We seek the strain along [100] under uniaxial stress at which the band gap of GeSnO4 (Cmmm) comes to 0.43 eV, within 0.01 eV. Each run is a calculation with LDA in FLEUR MaX-R8.1. The calculations start from structures relaxed with another method, PBE. The available runs are limited to -0.8, 0, +0.8 and +1.6 %.

A first calculation at 0 % gives 0.51 eV. The first result is too high. A second run at -0.8 % is needed to see the trend, and it gives 0.56 eV. A straight line through the last two runs reaches the target at about +1.28 %. The nearest available setting is +1.6 %, and it gives 0.42 eV. This value is close enough to the target of 0.43 eV. No further run is needed.

The complete sequence of runs is given in the table that follows. Each row corresponds to one run, in chronological order.

| strain (%) | band gap (eV) |
|---|---|
| 0 | 0.51 |
| -0.8 | 0.56 |
| 1.6 | 0.42 |